**Screening crystals of the Cu3Au type by Debye temperature**

Question: which of 10 crystals of the Cu3Au type has a Debye temperature of 458 K, within 8 K? The Debye temperature is calculated one candidate at a time with PET-OMat-S in UPET 0.3.1. The candidates and their volumes per atom, as found in earlier calculations, are as follows.

| candidate | volume per atom (Å³) |
|---|---|
| MnNi3 | 11.25 |
| YGa3 | 19.78 |
| FePt3 | 14.91 |
| AgAu3 | 17.88 |
| ScNi3 | 12.68 |
| TaIr3 | 15.11 |
| Ni3Ge | 11.36 |
| MnPd3 | 15.06 |
| MnPt3 | 15.09 |
| Mg3Sn | 22.48 |

For crystals of the Cu3Au type, earlier results link volume per atom and Debye temperature: where the volume per atom is larger, the Debye temperature is mostly lower. This sets the order of the search. Run 1, MnPt3: 277 K. Too low, so a crystal with a smaller volume per atom is next: MnNi3 (volume per atom 11.25 Å³). It gives 482 K. Linear estimate: target near volume per atom 11.70 Å³. Ni3Ge, at 11.36 Å³, is closest among those left and gives 459 K. This crystal meets the target within the tolerance. The search stops here.